This section follows a search for the biaxial strain in the (10-10) plane at which the strain normal to the plane of Li9P2N (R-3m) equals 0.5 % within 0.1 %, using PBEsol in VASP 6.6.1. It is worth keeping in mind that the runs are limited to a fixed set of settings, namely -3, -1.5, +1.5 and +3 %.

Our first run is at +3 %. It gives -0.7 %.

As a crystal that is stretched in a plane usually gets thinner across it, and the present value is too low, the search moves towards -1.5 %. With this setting we obtain 0.3 %.

From a straight line through the two latest points, the target should lie near -2.4 %. The closest setting available, -3 %, yields 0.6 %.

This result is close enough to the target of 0.5 %, and the search stops after three runs.